Aim: find which of 13 crystals of space group F-43m has a Fermi velocity of 2.4 ×10⁵ m/s, within 0.3 ×10⁵ m/s. The Fermi velocity is calculated with LDA in Quantum ESPRESSO, one candidate at a time. Known values of volume per atom from earlier calculations are given in the table for each candidate.

```
candidate	volume per atom (Å³)
Li2InAg	16.19
LiAlPtSn	15.57
VAlFeCo	11.00
TiAlWMo	14.92
Li2InRh	14.49
InCoNiCu	12.26
TiAlAgIr	14.61
AlCuWMo	14.08
LiCdPdSn	16.45
TaAlWMo	15.43
LiAgPtSn	15.80
InCoCuAu	13.96
AlNiWMo	13.76
```

Among crystals of space group F-43m, a larger volume per atom mostly goes with a higher Fermi velocity, according to earlier results. We use this to choose the next candidate.

Run 1 is for Li2InAg. It gives 10.6 ×10⁵ m/s.

Too high. So the next candidate has a smaller volume per atom. This is VAlFeCo, at 11.00 Å³. Result: 1.6 ×10⁵ m/s.

Below the target. Next candidate: InCoNiCu, with a larger volume per atom of 12.26 Å³. Result: 2.5 ×10⁵ m/s.

This crystal meets the target. The search is complete.